Solving for biaxial strain in the (0001) plane: the volume per atom of V3Sb2 (R-3m)

The task: find the biaxial strain in the (0001) plane at which V3Sb2 (R-3m) has a volume per atom of 17.659 Å³, to within 0.040 Å³. We compute with MACE-MPA-0 in MACE 0.3.16. Only -2, -1, 0, +1 and +2 % are available as settings for the runs.

The search begins at 0 %, which gives 17.870 Å³. We know that stretching a crystal usually gives it more volume. With the current value too high, this points to -1 %, which yields 17.668 Å³. The result meets the target 17.659 Å³ within the tolerance, and we stop here after two runs.